### Finding the right biaxial strain in the (0001) plane for a chosen volume per atom in Al2O3 (R-3c)

We set out to find which biaxial strain in the (0001) plane gives Al2O3 (R-3c) a volume per atom of 9.013 Å³, within 0.020 Å³, by calculating with PBE in Quantum ESPRESSO 7.5. The calculations can only be run at a fixed set of settings, however: 0, +0.75, +1.5 and +2.25 %.

We begin at +0.75 %, which yields 8.904 Å³.

So far the value is too low. Since stretching a crystal usually gives it more volume, the next setting to try is +1.5 %, which gives 9.006 Å³.

That lies within the tolerance, and no further runs are needed.